Among 12 crystals that contain germanium, one with a density of 5.5 g/cm³, within 0.2 g/cm³, is sought. Calculations use PET-MAD-S 1.6 in UPET 0.3.1, one candidate per run. Candidates and their mean atomic mass, known beforehand:

```
candidate         mean atomic mass (u)
Si2Ge2SnC (P3m1)                  55.4
CdCu2GeS4 (I-4)                   55.0
W2MoSi3Ge3 (C2)                   85.1
Ti4GeC3 (P-43m)                   37.5
PdGe (NiAs type)                  89.5
Si3Ge7 (Cm)                       59.3
Si3Ge5Sn2 (R3m)                   68.5
Si3Ge4SnPbC (Cm)                  71.3
InAu4Ge (P-6m2)                  162.6
Si5Ge6Pb (P3m1)                   65.3
Zr2SiGeO8 (I-4)                   34.3
MoSiGe (I4mm)                     65.6
```

Earlier results for crystals that contain germanium mostly pair a higher mean atomic mass with a higher density. The next candidate is chosen on that basis.

1. The search starts with InAu4Ge: density is 14.5 g/cm³.
2. The result is above target. Next is Si3Ge5Sn2, with a lower mean atomic mass of 68.5 u, giving 4.7 g/cm³.
3. The last two results, joined by a straight line, point to a mean atomic mass of about 76.2 u. Next is Si3Ge4SnPbC (71.3 u): 5.5 g/cm³.

Si3Ge4SnPbC yields 5.5 g/cm³ and satisfies the target of 5.5 g/cm³.